Crystals that contain ruthenium screened for a given density

The density was to come to 11.889 g/cm³, within 0.400 g/cm³, for one of 12 crystals that contain ruthenium. The candidates were calculated singly with r2SCAN+SOC in the unnamed code. The mean atomic mass of each candidate was already known and is listed below.

```
candidate   structure  mean atomic mass (u)
InRu2Pb3         Fmmm                156.43
Ti2AlRu          P3m1                 55.95
TaAl2Ru         I-4m2                 84.00
IrRuSiGe         P4mm                 98.50
RuGe2          I4/mcm                 82.11
TaRu             Cmmm                141.01
NbAl2Ru         I-4m2                 61.98
Ti3Al2RuN2       P3m1                 40.83
TiAl2Ru3       P4/mmm                 67.51
NbRu             Cmmm                 96.99
Ru2SiGe          P2_1                 75.71
RuW              Cmmm                142.45
```

Previous results for crystals that contain ruthenium indicated that the density mostly rose with the mean atomic mass, those with a higher mean atomic mass having a higher density. The search followed this.

For Ti3Al2RuN2, the first candidate, the density came out as 5.184 g/cm³. Too low, so the search moved to a higher mean atomic mass, choosing NbRu at 96.99 u. It gave 10.208 g/cm³. The value was below the target. A higher mean atomic mass was needed, and IrRuSiGe, at 98.50 u, gave 12.123 g/cm³. The crystal sought had been found, after three runs.